Our goal is a crystal with a volume per atom of 13.7 Å³, allowing 0.8 Å³ either way. There are 12 crystals of space group Cm to choose from, and each calculation, done with LDA in VASP, covers one of them. For every candidate the mean atomic mass is already known. Here it is:

| candidate | mean atomic mass (u) |
|---|---|
| Zn5CdO6 | 44.6 |
| Mn2MoSnO7 | 39.7 |
| BaSrTi2O6 | 41.7 |
| SiSn | 73.4 |
| Y2Sc4InN7 | 40.8 |
| Al5GaSb3P3 | 55.2 |
| Ge2Bi2Te5 | 133.5 |
| SiGe6Sn | 72.8 |
| Hg7Te5Se2 | 157.1 |
| ZrTi2GeO8 | 32.3 |
| Mg2ZnCd3O6 | 45.6 |
| Fe2NiCu | 58.5 |

To choose the next candidate, we use a trend from earlier results for crystals of space group Cm: where the mean atomic mass is higher, the volume per atom is mostly larger too.

Starting with BaSrTi2O6, we get 12.0 Å³. This is too low, so a crystal with a higher mean atomic mass is chosen next: Mg2ZnCd3O6, with a mean atomic mass of 45.6 u. It gives 13.5 Å³. That matches the target of 13.7 Å³, so the search ends with this crystal.